TiSiC2 (Cm): finding the pressure that gives the wanted lattice parameter b

Target: a lattice parameter b of 3.168 Å for TiSiC2 (Cm), within 0.002 Å. To get there, the pressure is changed and each run is calculated in UPET 0.3.1 with PET-OMAD-S. Runs can be done only at 0, 2, 4 and 6 GPa.

The first setting tried is 2 GPa, which gives 3.179 Å.

Current value too high. As pressure usually shortens the lattice parameters, 6 GPa is the setting to try now. It gives 3.158 Å.

Straight-line estimate: 4.1 GPa. The run at 4 GPa, nearest to it, yields 3.168 Å.

Target reached, and the search ends after three runs.